**Selecting a crystal by longitudinal speed of sound from among crystals of space group Pm**

Target: a longitudinal speed of sound of 5.426 km/s, within 0.100 km/s, among 11 crystals of space group Pm. Candidates are calculated sequentially with SevenNet-l3i5 in SevenNet 0.13.0. Values of mean nearest-neighbour distance from earlier calculations are available for all candidates:

```
candidate    mean nearest-neighbour distance (Å)
Al3BiO6                                   1.7911
Ni6Ru2Si3Ge                               2.3377
Cu2Ir2W3Mo                                2.6906
PdPt3Ge4                                  2.5137
Zn4TeSeS2                                 2.4282
CoNi3Si3Ge                                2.2987
ZrHfGeSnO8                                2.0202
Co2NiPd3Si3                               2.3120
Ni3IrSi4                                  2.3176
Mg3CdCo2Te6                               2.6661
Ge3SnTe2Se2                               2.7527
```

The search draws on a trend seen in earlier results for crystals of space group Pm, where a larger mean nearest-neighbour distance mostly comes with a lower longitudinal speed of sound.

1. The search starts with Ge3SnTe2Se2. Its longitudinal speed of sound comes out at 2.745 km/s.
2. Too low. The next choice is ZrHfGeSnO8, whose mean nearest-neighbour distance of 2.0202 Å is smaller, and it yields 6.874 km/s.
3. A linear estimate from the last two results suggests a mean nearest-neighbour distance of roughly 2.2771 Å. The nearest remaining candidate is CoNi3Si3Ge, at 2.2987 Å, which yields 5.934 km/s.
4. Linear estimate for the mean nearest-neighbour distance at the target: about 2.4492 Å. Nearest remaining candidate: Zn4TeSeS2, at 2.4282 Å, giving 4.236 km/s.
5. From the last two results, a linear estimate places the target at about 2.3374 Å in mean nearest-neighbour distance. Among those left, Ni6Ru2Si3Ge is nearest, with 2.3377 Å, and returns 5.486 km/s.

This is the crystal the search was looking for, so it ends here.